Here the question is which of 13 crystals that contain bismuth has an elastic constant C33 of 97.20 GPa, within 9.00 GPa. To answer it, I calculate the elastic constant C33 with SevenNet-l3i5 in SevenNet, one crystal at a time. Earlier calculations give the formation energy of each candidate, listed in the table below.

| candidate | formation energy (eV/atom) |
|---|---|
| Li2NbBiO6 (R-3) | −1.815 |
| ZnBi2O6 (P4_2/mnm) | −0.922 |
| CsZr2BiO6 (P4/mmm) | −2.399 |
| YScBi2O6 (P3m1) | −2.239 |
| Li2NbBiS6 (R3) | −0.608 |
| LuScAlBiO6 (R3) | −2.751 |
| Li5Bi (R32) | −0.315 |
| AlCo2Ag2Bi (P3m1) | 0.030 |
| ThBiSe (P4/nmm) | −1.074 |
| NaBiTeO (P4/nmm) | −0.790 |
| CuAuSnBi (P3m1) | −0.056 |
| TiAlBi2O6 (P4/mmm) | −1.981 |
| Na2LiBiO4 (P-6m2) | −1.108 |

Among crystals that contain bismuth, a higher formation energy mostly goes with a lower elastic constant C33, as earlier results show. This tells me which candidate to try. My first calculation is for AlCo2Ag2Bi, and it gives 77.70 GPa. Too low, so the next candidate should have a lower formation energy. I pick CuAuSnBi, with −0.056 eV/atom, which gives 101.25 GPa. That matches the target of 97.20 GPa, and I stop after two runs.